For CuAuSn2 (P-6m2), the task is to find the strain along [1-100] under uniaxial stress at which the density equals 10.171 g/cm³ to within 0.006 g/cm³. The runs below are PBEsol calculations done in VASP. Calculations are available at -3, -2, -1 and 0 % and at no other settings.

The first run, at 0 %, gives 10.154 g/cm³. At this point the value is too low. It is known that stretching a crystal usually lowers its density, so the search moves to −1 %. The result there is 10.185 g/cm³. Since −1 % and 0 % are neighbours and their results bracket 10.171 g/cm³ without either being close enough, no setting satisfies the tolerance. We report −1 % as the closest, with 10.185 g/cm³, and note that linear interpolation gives about −0.5 % for the target.